We search among 11 crystals of 5 elements for one with a mean nearest-neighbour distance of 2.17 Å within 0.02 Å, computing one candidate after the other with PBE in VASP.

The table below lists the known mean atomic mass of each candidate.

```
candidate            mean atomic mass (u)
AlGa3In4AsN7 (Pm)                      54
BaSrCa2N2Cl2 (R3m)                     51
AlGaIn2As2N2 (Pm)                      63
AlGaIn2Sb3As (Pm)                      96
YSc3ZrHfO10 (Cm)                       41
TaWMo2CN3 (P3m1)                       76
Mg2Zn2Cd2S5O (Cm)                      48
In3CuAu2PdSn (Pmm2)                   128
Al3In3Sb4AsP (Cm)                      85
Hf2TaNbC2N2 (R3m)                      85
CsCuH4SO5 (Cm)                         26
```

Earlier results for crystals of 5 elements show that those with a higher mean atomic mass mostly have a larger mean nearest-neighbour distance. We use this to guide the choice.

CsCuH4SO5 comes first. Its mean nearest-neighbour distance is 1.45 Å. The result falls short of the target. Next comes Al3In3Sb4AsP, whose mean atomic mass is higher at 85 u, and it yields 2.64 Å. A linear estimate from the last two results suggests a mean atomic mass of roughly 62 u. The closest remaining candidate is AlGaIn2As2N2 (63 u), which yields 2.16 Å. With this the target 2.17 Å is reached, and this crystal is our answer. The search uses three runs.